Tuning the strain normal to the plane of MgZnCu6 (P4/mmm) by varying the biaxial strain in the (110) plane

For MgZnCu6 (P4/mmm), which biaxial strain in the (110) plane gives a strain normal to the plane of 0.66 %, to within 0.10 %? Calculations with PBEsol, run in VASP, will tell us. Calculations can only be run at the following settings: -1.6, -0.8, +0.8 and +1.6 %.

A first run at −1.6 % yields 1.29 %. The current value is too high, and a crystal that is stretched in a plane usually gets thinner across it. This points towards +0.8 %, where the result is −0.64 %.

From a straight line through the two most recent points, the target lies near −0.82 %. At −0.8 %, the nearest available setting, the result is 0.64 %. That is within the tolerance, so the search finishes after three runs.

The runs discussed so far are summarised below, in the order in which they were performed.

| strain (%) | normal strain (%) |
|---|---|
| −1.6 | 1.29 |
| 0.8 | −0.64 |
| −0.8 | 0.64 |